The aim is to find the strain along [010] under uniaxial stress at which Ta3NbO10 (Pm) has a band gap of 1.832 eV, to within 0.030 eV. Each trial setting is calculated with PBE using GPAW 26.7.0. Runs are available at -1, -0.5, 0, +0.5 and +1 % and at no other settings.

A first calculation at +0.5 % returns 1.652 eV. The result is lower than wanted. Which way to move is not yet known from one run, so the next calculation is at 0 %. It gives 1.770 eV.

The last step did not go far enough, although its direction was right. A run further along, at -1 %, yields 2.058 eV. With the target between the values at -1 % and 0 %, the next setting is -0.5 %, inside that range, and it yields 1.927 eV. No setting reaches the target of 1.832 eV. It lies between the results for the neighbouring settings -0.5 % and 0 %, but neither is within the tolerance. The closest is 0 %, with 1.770 eV. A straight line between the two results would reach the target at about -0.20 %.